## Finding a crystal with the required volume per atom among crystals that contain germanium

Task: among 11 crystals that contain germanium, identify one whose volume per atom is 16.051 Å³ to within 0.300 Å³. The volume per atom is obtained with PBEsol calculations in Quantum ESPRESSO 7.5, one crystal at a time.

The candidates are listed below with their mean atomic mass, which is known beforehand.

```
candidate	structure	mean atomic mass (u)
Si2GeSnO8	I-4m2	31
TiSiGeC	P3m1	40
Ni6SiGe2	P-6	58
TiW2Si5Ge	I4mm	70
Si5GeC4	I-4m2	26
TiNbSi2Ge2	C2	57
CoSiGe	half-Heusler	53
SiGe3O8	P2/m	31
Nb2Ge	CdI2 type	86
Ge2Pb5C3	R3m	122
La2Zn3Ni4Ge3	P6/mmm	77
```

Earlier results for crystals that contain germanium show that those with a higher mean atomic mass mostly have a larger volume per atom. This guides the choice.

We begin with CoSiGe, which gives 13.448 Å³. Since the value falls short of the target, we choose a higher mean atomic mass: TiW2Si5Ge (70 u), which gives 13.746 Å³. Below target, so the next candidate has a higher mean atomic mass. This is Nb2Ge, at 86 u, giving 17.772 Å³. A linear estimate from the last two results gives a mean atomic mass of roughly 79 u. The closest remaining candidate is La2Zn3Ni4Ge3, at 77 u, which gives 15.971 Å³. The result agrees with the target of 16.051 Å³ within the tolerance, so this is the crystal sought.